The task is to identify, among 10 single layers, a crystal whose electron affinity equals 3.41 eV within 0.09 eV. Calculations are performed with PBE+D3 in SIESTA 5.4.2 for one candidate at a time.

The following table lists the mean nearest-neighbour distance of each candidate, as known from earlier calculations.

| candidate | mean nearest-neighbour distance (Å) |
|---|---|
| Sb2Te2Se | 2.8700 |
| InAgI4 | 2.9719 |
| MgCdI4 | 2.9699 |
| Bi2Sb2Te3Se3 | 2.9430 |
| AlB3N4 | 1.5090 |
| SiS2 | 2.1628 |
| CdBiClO2 | 2.2679 |
| MgCdBr4 | 2.7323 |
| MgCdCl4 | 2.5685 |
| AlN | 1.8144 |

In earlier results for single layers, those with a larger mean nearest-neighbour distance have mostly shown a larger electron affinity too, and the selection of candidates relies on this.

As the first candidate we take SiS2. Its electron affinity comes out at 3.07 eV. This is too low, so the next candidate should have a larger mean nearest-neighbour distance. We choose CdBiClO2, whose mean nearest-neighbour distance is 2.2679 Å, and obtain 3.47 eV. This crystal thus meets the target within the tolerance, which concludes the search after two runs.